Given 9 sheets that contain hafnium, we look for one whose minimum direct gap equals 2.28 eV within 0.07 eV, calculating candidates one by one with LDA in SIESTA.

Values of mean nearest-neighbour distance for the candidates, known from earlier calculations, are given in the table.

| candidate | form | mean nearest-neighbour distance (Å) |
|---|---|---|
| ZrHfP2Cl2 | single layer | 2.527 |
| HfBrN | 3 layers | 2.342 |
| HfSnO3 | single layer | 2.079 |
| HfPtSe3S | single layer | 2.484 |
| HfTiAs2Br2 | 2 layers | 2.559 |
| Zr2HfSe6 | single layer | 2.651 |
| Hf2SnS6 | single layer | 2.496 |
| HfSn2S6 | single layer | 2.547 |
| HfPtTe2Se2 | single layer | 2.598 |

In earlier results for sheets that contain hafnium, crystals with a larger mean nearest-neighbour distance mostly have a smaller minimum direct gap. This rule, which applies to sheets that contain hafnium, directs the search.

For HfPtSe3S, the first candidate, the calculation gives 0.69 eV. This is too low, so a crystal with a smaller mean nearest-neighbour distance is tried next: HfBrN, whose mean nearest-neighbour distance is 2.342 Å. It gives 2.31 eV. This crystal is the one sought, and the search ends.